### Finding the biaxial strain in the (001) plane that gives Mg3Zn2CdO6 (Cm) the density I want

To find the biaxial strain in the (001) plane at which Mg3Zn2CdO6 (Cm) has a density of 4.369 g/cm³ (within 0.008 g/cm³), I ran a series of PBE calculations with VASP. Runs are only possible at -2, -1, 0, +1 and +2 %, so the answer has to come from one of those settings.

The first run, at +1 %, gives 4.351 g/cm³. At this point the result is too low. We know that stretching a crystal usually lowers its density, so the search moves to 0 %, and that run gives 4.390 g/cm³. The target of 4.369 g/cm³ lies between the results for 0 % and +1 %, which are neighbouring settings, but neither result is within the tolerance. The closest is +1 % at 4.351 g/cm³, and a straight line between the two results would reach the target at about +0.5 %.